### Screening crystals that contain cadmium by effective hole mass

Using rev-vdW-DF2 in VASP, we work through 17 crystals that contain cadmium, one at a time, in search of an effective hole mass of 0.461 mₑ within 0.050 mₑ.

The table below collects the minimum direct gap of every candidate from earlier calculations.

| candidate | minimum direct gap (eV) |
|---|---|
| CdPbBr4 (P2/m) | 2.899 |
| CdPbTe2 (Cm) | 1.003 |
| K2CdI2F2 (P4/mmm) | 2.533 |
| CdH2O2 (P-3m1) | 1.980 |
| Mg2CdSnO4 (Pm) | 1.002 |
| CdSnP2S6 (R-3) | 1.407 |
| CdPTe3 (R-3) | 0.501 |
| CdSnS2 (R3m) | 0.904 |
| CdSnO2 (Aem2) | 1.682 |
| HfCdCl6 (R-3m) | 3.709 |
| CdSn3O4 (P3m1) | 0.787 |
| ZnCdSe2 (P-3m1) | 0.874 |
| CdSnI3Br (Cm) | 2.171 |
| Cd3SnBr8 (P-6m2) | 1.824 |
| CdSnO2 (Cmc2_1) | 1.267 |
| CdSn3O4 (Cm) | 0.976 |
| CdGeO2 (P4mm) | 1.530 |

For crystals that contain cadmium, earlier results link a larger minimum direct gap to a mostly larger effective hole mass, and the search relies on this link. The first candidate is CdPTe3, and its effective hole mass comes out as 0.366 mₑ. We continue with CdSn3O4 (P3m1), whose minimum direct gap is larger at 0.787 eV, because the last result is too low. This yields 0.490 mₑ. With this value within the tolerance, the search has found its crystal after two runs.